### Setting the volume per atom of TaNbMo3 (R3m): a search over strain along [1-100] under uniaxial stress

The question is which strain along [1-100] under uniaxial stress brings the volume per atom of TaNbMo3 (R3m) to 16.79 Å³, within 0.01 Å³. Calculations with PET-OMat-S in UPET 0.3.1 answer it. Runs are available only at 0, +1.2, +2.4 and +3.6 %.

The search begins at 0 %, with a result of 16.68 Å³.
The result so far is too low, and stretching a crystal usually gives it more volume. This points to +1.2 %, which gives 16.74 Å³.
From a straight line through the two latest results, the target is expected near +2.2 %. At +2.4 %, the nearest setting available, the result is 16.79 Å³.
This meets the target of 16.79 Å³ within tolerance, so no further runs are needed.

The following table lists each of the runs above in the order in which they were carried out.

<table>
<tr><th>strain (%)</th><th>volume per atom (Å³)</th></tr>
<tr><td>0</td><td>16.68</td></tr>
<tr><td>1.2</td><td>16.74</td></tr>
<tr><td>2.4</td><td>16.79</td></tr>
</table>